Search over strain along [100] under uniaxial stress for a chosen transverse strain of Zn2Pb4Te5Se (Pm)

I want the strain along [100] under uniaxial stress at which Zn2Pb4Te5Se (Pm) has a transverse strain of 0.22 %, to within 0.02 %. The runs are PBE calculations in VASP 6.6.1. Runs are possible at -1, -0.5, +0.5 and +1 % only, so I have to work with those points.

At −0.5 % the first run gives 0.16 %. A crystal that is stretched in one direction usually shrinks across it. With the current value too low, that points me to −1 %, and the run there gives 0.26 %. Search finished with no setting inside the tolerance. −1 % and −0.5 % sit next to each other and their results enclose 0.22 %. The better of the two is −1 %, giving 0.26 %. A straight line through both results crosses 0.22 % at about −0.80 %.